# Searching crystals of space group Cm for a chosen band gap

Which of 9 crystals of space group Cm has a band gap of 1.663 eV, within 0.070 eV? The band gap is calculated with r2SCAN in GPAW, one candidate at a time. The geometries used here were relaxed in advance with PBEsol. For every candidate, the mean atomic mass is already known:

| candidate | mean atomic mass (u) |
|---|---|
| Al3BiO6 | 38.6 |
| Al4Sb3P | 63.0 |
| Ga6PN5 | 43.3 |
| Ga3AsP2 | 57.7 |
| Ta2MoSi5Ge | 74.5 |
| Ga7As3P4 | 59.8 |
| Al3Ga3As2P4 | 47.0 |
| ScAl3O6 | 22.2 |
| Ba3CdSiGe4 | 93.7 |

Past calculations on crystals of space group Cm point to a trend. A higher mean atomic mass mostly comes with a smaller band gap. This guides the choice of candidates.

Starting with ScAl3O6, we get 4.228 eV. The result is too high. The next pick is Al4Sb3P, with a higher mean atomic mass of 63.0 u. It returns 0.817 eV. A straight line through the last two results puts the target at a mean atomic mass of about 52.9 u. Of the candidates left, Ga3AsP2 comes nearest, at 57.7 u. It gives 1.768 eV. The last two results define a straight line. It reaches the target at a mean atomic mass of roughly 58.3 u. Ga7As3P4, at 59.8 u, is the nearest candidate left, and it gives 1.702 eV. That result is close enough to the target of 1.663 eV. The search ends with this crystal.